To find the biaxial strain in the (110) plane at which the in-plane stress of CaMgFeH6 (F-43m) comes to −1.4 GPa (within 0.2 GPa), I ran LDA calculations in VASP 6.6.1. Settings other than -1.5, -0.75, +0.75 and +1.5 % could not be run, so only those values are covered.

The first run, at +0.75 %, gives 1.2 GPa.

The value so far is too high. Since more stretching needs more tensile stress, the next setting to try is −0.75 %, which gave −1.3 GPa. That is within tolerance of the target, so the search stops here.